The share of Sb replaced by As at which AlGa3Sb4 (Amm2) has a lattice parameter b of 8.37 Å (tolerance 0.03 Å) is determined from a series of r2SCAN calculations with VASP 6.6.1. Calculations are available only at 0, 25, 50, 75 and 100 %.

Starting at 0 %, the value obtained is 8.69 Å. The value from the first run, taken at the outermost setting, was too high. This left one side of the range open, and 25 % was tried next, with the result 8.54 Å. The straight line through the previous two results meets the target at roughly 53 %, so the next run is at 50 %, the closest setting available. It gives 8.36 Å. The deviation from the target 8.37 Å is within the tolerance, so the search stops here.